For LaS (rock salt), the pressure is varied until the mean nearest-neighbour distance comes within 0.0020 Å of 2.9283 Å, with each setting calculated in VASP at the PBE level. No setting other than 0, 1, 2 and 3 GPa can be used in a run.

A first calculation at 0 GPa yields 2.9390 Å. The value obtained so far is too high. Since pressure usually brings the atoms closer together, the next run is made with 2 GPa, which gives 2.9160 Å. A straight line through the last two runs reaches the target at about 0.9 GPa. The nearest available setting, 1 GPa, is used next and gives 2.9272 Å. With this result inside the tolerance, the search is complete after three runs.